# Setting the maximum zone-centre vibration frequency of Si (diamond) through the share of Si replaced by C

The task was to find, by calculation with PBEsol in VASP 6.6.1, the share of Si replaced by C at which Si (diamond) has a maximum zone-centre vibration frequency of 909.44 cm⁻¹ within 40.00 cm⁻¹. I should say that runs are possible at 0, 12.5, 62.5, 87.5 and 100 % and at nothing in between.

Starting at 87.5 %, the result was 1220.46 cm⁻¹. That is too high, and from one run alone it isn't clear which way to go, so the second run was at 12.5 %. It gave 591.79 cm⁻¹.

A straight line through the last two runs reaches the target at about 50 %. The nearest setting available is 62.5 %, which gave 888.81 cm⁻¹. This result is close enough to 909.44 cm⁻¹, so no further runs are needed. The search took three runs in total.